The question was which of these 13 crystals of space group Pm-3 has a formation energy of −0.1650 eV/atom, give or take 0.0090 eV/atom. I ran the candidates one by one with PBE in VASP.

Earlier calculations give the volume per atom for each candidate:

```
candidate,volume per atom (Å³)
Cr6AlSi,11.781
Lu6AuHg,25.522
V6AlSb,14.505
SrMgPt6O8,12.472
GaMo6P,14.860
GaMo6As,15.255
GaMo6Bi,16.481
V6GeSn,14.411
Nb6InSn,18.809
V6FeGe,13.013
Nb6GaPb,18.371
GaMo6Sb,16.034
AlPtMo6,15.536
```

Among crystals of space group Pm-3, a larger volume per atom mostly goes with a higher formation energy. That guides the choice here.

The first run was for SrMgPt6O8. It gave a formation energy of −0.9556 eV/atom. The result was below the target. So I went to a larger volume per atom and chose Lu6AuHg (25.522 Å³). That gave −0.1702 eV/atom. That matches −0.1650 eV/atom within the tolerance. This is the one. It took two runs.